Which biaxial strain in the (0001) plane gives the wanted minimum direct gap for GaAl3As4 (R3m)

The question was which biaxial strain in the (0001) plane brings the minimum direct gap of GaAl3As4 (R3m) to 1.26 eV, give or take 0.01 eV. I answered it with WC runs in SIESTA 5.4.2. We can only run it at -3, -2, -1 and 0 %.

The starting point was −3 %, which gave 1.38 eV.

The first run used a setting at one end of the range, and its value was too high. So only settings on one side are left. Next I tried −1 %. It gives 1.26 eV. This lies within the tolerance of the target. The search took two runs.